Biaxial strain in the (001) plane needed for a chosen band gap in InP (zinc blende)

The band gap of InP (zinc blende) should come to 1.35 eV, give or take 0.01 eV. We vary the biaxial strain in the (001) plane and compute the band gap with GLLB-SC in GPAW. Before the calculations, the structures were relaxed with PBEsol. We can only run the calculations at -1.5, -0.75, 0, +0.75 and +1.5 %.

We start at 0 %. The result is 1.46 eV. That is too high. We need a second point to see the trend and choose −0.75 %. The result is 1.48 eV. The last step went the wrong way. We go to the other side, to +1.5 %, and get 1.23 eV. A straight line through the last two points gives about +0.42 %. The nearest available setting is +0.75 %. It yields 1.35 eV. That matches 1.35 eV within the tolerance, and the search is done.